To find a crystal among 11 crystals of space group P3m1 with a maximum zone-centre phonon frequency without LO shift of 436.9 cm⁻¹, within 20.0 cm⁻¹, the candidates were calculated one by one with PET-MAD-S 1.6, using UPET.

Earlier calculations had provided the bulk modulus for every candidate. These values are given in the following table.

<table>
<tr><th>candidate</th><th>bulk modulus (GPa)</th></tr>
<tr><td>B3P2N</td><td>203</td></tr>
<tr><td>AlGa3Bi2As2</td><td>52</td></tr>
<tr><td>Zn6Se5S</td><td>63</td></tr>
<tr><td>Mg2Hg4Te3S3</td><td>46</td></tr>
<tr><td>GaInSbAs</td><td>52</td></tr>
<tr><td>TaVGe</td><td>166</td></tr>
<tr><td>Mg2Hg2TeSe3</td><td>44</td></tr>
<tr><td>AlGa4InN6</td><td>182</td></tr>
<tr><td>NbVN2</td><td>226</td></tr>
<tr><td>BeCd3SeS3</td><td>60</td></tr>
<tr><td>LiInSe2</td><td>31</td></tr>
</table>

Among crystals of space group P3m1, earlier results had shown that a higher bulk modulus was mostly accompanied by a higher maximum zone-centre phonon frequency without LO shift. I used this to choose the next candidate.

The calculation for TaVGe, the first candidate, gave 302.6 cm⁻¹. To bring the value up, the search moved to a higher bulk modulus: B3P2N, with 203 GPa, gave 1017.5 cm⁻¹. A straight line through the last two results placed the target at a bulk modulus of about 173 GPa. Of the remaining candidates, AlGa4InN6 came nearest, with 182 GPa, and gave 773.4 cm⁻¹. The closest value obtained was 302.6 cm⁻¹, for TaVGe. The results up to that point, read together with the rule used to choose candidates, indicated that the wanted crystal would have a bulk modulus between 166 GPa and 182 GPa. Because no remaining candidate had a bulk modulus within that range, the search was concluded after three runs without a match.